### SnSiO4 (Pmmm): setting the lattice parameter c by pressure

The question is which pressure brings the lattice parameter c of SnSiO4 (Pmmm) to 6.37 Å, within 0.01 Å. Calculations with PBE+D3(BJ) in CP2K 2026.2 answer it. The set of possible settings is limited to 0, 5, 10 and 20 GPa.

At 0 GPa, the first result is 6.49 Å.

So far the result is too high. Since pressure usually shortens the lattice parameters, the next setting is 10 GPa. It gave 6.37 Å.

The value falls inside the tolerance. The search took two runs in all.